We screen 13 crystals that contain magnesium for an elastic constant C33 of 240 GPa, with a tolerance of 10 GPa. Each calculation uses MACE-MPA-0 in MACE and treats a single candidate. For each candidate, the formation energy is known from previous calculations. These values are shown below.

```json
[
  {"candidate": "MgZnCd2Se4", "structure": "I-4", "formation energy (eV/atom)": -0.81},
  {"candidate": "MgGeSeC", "structure": "R3m", "formation energy (eV/atom)": 0.27},
  {"candidate": "CaMg4Mn", "structure": "P-6m2", "formation energy (eV/atom)": 0.20},
  {"candidate": "MgSnN2", "structure": "P-6m2", "formation energy (eV/atom)": -0.30},
  {"candidate": "MgCd3O4", "structure": "P3m1", "formation energy (eV/atom)": -1.51},
  {"candidate": "MgHgGe2As4", "structure": "I-4", "formation energy (eV/atom)": -0.11},
  {"candidate": "MgZnO2", "structure": "R3m", "formation energy (eV/atom)": -2.16},
  {"candidate": "Mg2ScAl3O8", "structure": "R-3m", "formation energy (eV/atom)": -3.16},
  {"candidate": "Mg4Te2SeS", "structure": "R3m", "formation energy (eV/atom)": -1.08},
  {"candidate": "Mg2ZnBeTe4", "structure": "R3m", "formation energy (eV/atom)": -0.62},
  {"candidate": "MgAl3GaCdO8", "structure": "R3m", "formation energy (eV/atom)": -2.63},
  {"candidate": "Mg2GaIn3O8", "structure": "R-3m", "formation energy (eV/atom)": -2.07},
  {"candidate": "Mg2ZnHgS4", "structure": "I-42m", "formation energy (eV/atom)": -0.94}
]
```

Among crystals that contain magnesium, those with a higher formation energy mostly have a lower elastic constant C33, according to earlier results. The search uses this trend.

We compute Mg2ZnHgS4 first and obtain 72 GPa. The result is too low. We therefore pick a crystal with a lower formation energy: MgAl3GaCdO8, at -2.63 eV/atom. It gives 326 GPa. Fitting a straight line to the last two results gives a formation energy of about -2.06 eV/atom. Of the candidates left, Mg2GaIn3O8 lies closest with -2.07 eV/atom. The calculation returns 238 GPa. The search is complete after three runs, as this crystal meets the target within the tolerance.